Search over biaxial strain in the (001) plane for the wanted density of NiPt3Si4 (Pmc2_1)

For NiPt3Si4 (Pmc2_1), we are looking for the biaxial strain in the (001) plane that gives a density of 10.78 g/cm³ within 0.01 g/cm³. Each run is a SevenNet-l3i5 calculation in SevenNet 0.13.0. The available settings are -1.5, -0.75, 0, +0.75 and +1.5 %, and nothing in between can be run.

The first run, at +0.75 %, gives 10.69 g/cm³. So far the result is too low. Since stretching a crystal usually lowers its density, we moved to 0 % next, and that gave 10.76 g/cm³. We are heading the right way and need to go further, so the next run is at -1.5 %. It comes out at 10.88 g/cm³. The target sits between the values at -1.5 % and 0 %. A run at -0.75 %, between those two, gives 10.82 g/cm³. Between the neighbouring settings -0.75 % and 0 % lies the target of 10.78 g/cm³, and neither result lands within the tolerance. The nearest is 0 % at 10.76 g/cm³. For reference, a straight line through both results hits 10.78 g/cm³ at about -0.25 %.